**AlGa5As3P3 (Pmm2): finding the strain along [001] under uniaxial stress that gives a target uniaxial stress**

Using PET-OMat-S in UPET, we searched for the strain along [001] under uniaxial stress at which AlGa5As3P3 (Pmm2) has a uniaxial stress of -1.59 GPa, within 0.20 GPa. Only -2, -1, +1 and +2 % are available as settings for the runs.

The first run, at +2 %, gives 1.65 GPa. It is known that more stretching needs more tensile stress. The result so far was too high, so the next setting was -1 %. This gave -0.77 GPa. From a straight line through the last two results, the target lies at about -2.0 %. At -2 %, the closest setting, the value is -1.53 GPa. This is within the tolerance, and the search ends.